The question is at which biaxial strain in the (0001) plane the density of AlN (wurtzite) reaches 3.287 g/cm³, within 0.005 g/cm³. This can be answered with calculations using MEAM in LAMMPS. Of all the settings one might want, only -1.5, -0.75, 0, +0.75 and +1.5 % can actually be computed.

At 0 % the result is 3.260 g/cm³.

So far the result is too low, and because stretching a crystal usually lowers its density, the search moves to -0.75 %. That run gives 3.285 g/cm³.

That is within tolerance of the target, so the search stops here.